## Finding the biaxial strain in the (110) plane that sets the volume per atom of Ba6SiGeO10 (I-42m)

Which biaxial strain in the (110) plane brings the volume per atom of Ba6SiGeO10 (I-42m) to 16.910 Å³ within 0.020 Å³? Runs with PBEsol in GPAW 26.7.0 answer this. We can only run the calculations at -1, -0.5, 0, +0.5 and +1 %.

A first calculation at 0 % returns 16.807 Å³.

The current value is too low, and stretching a crystal usually gives it more volume. We therefore try +1 % and get 16.995 Å³.

The linear estimate is about +0.55 %. We use +0.5 %, the nearest setting, and obtain 16.902 Å³.

That matches 16.910 Å³ within the tolerance, and the search is done.

All runs described above are listed here in order.

| strain (%) | volume per atom (Å³) |
|---|---|
| 0 | 16.807 |
| 1 | 16.995 |
| 0.5 | 16.902 |